### Which biaxial strain in the (001) plane gives Ge2BiSb3Te8 (Pm) the wanted density

The task was to set the biaxial strain in the (001) plane so that Ge2BiSb3Te8 (Pm) had a density of 6.53 g/cm³, within 0.01 g/cm³. Calculations with rev-vdW-DF2 in VASP 6.6.1 answered it. We could run the calculations at -2, -1, 0, +1 and +2 % and at no other settings.

First we tried +1 %. That gave 6.48 g/cm³.

The current value was too low. The next step followed from the fact that stretching a crystal usually lowers its density. We chose −1 %. It gave 6.59 g/cm³.

The linear estimate from the last two runs was about +0.1 %. The nearest setting we could use was 0 %. There the value was 6.53 g/cm³.

That fell within the tolerance. No further run was needed.

All runs described above are collected here, in the order in which they were done.

| strain (%) | density (g/cm³) |
|---|---|
| 1 | 6.48 |
| −1 | 6.59 |
| 0 | 6.53 |